Question for this entry: at which biaxial strain in the (001) plane does the density of ZrHf3C2N2 (I4/mmm) come to 11.77 g/cm³ (within 0.02 g/cm³)? I answer it with r2SCAN runs in VASP. For this, I am restricted to runs at -2.25, -1.5, -0.75 and 0 %.

The first run, at 0 %, gives 11.64 g/cm³.

The current value is too low, and stretching a crystal usually lowers its density. That points me to -0.75 %, which came out at 11.78 g/cm³.

Good enough: the result is within tolerance, and I made two runs in total.

I estimate by interpolation that exactly 11.77 g/cm³ lies at about -0.696 %.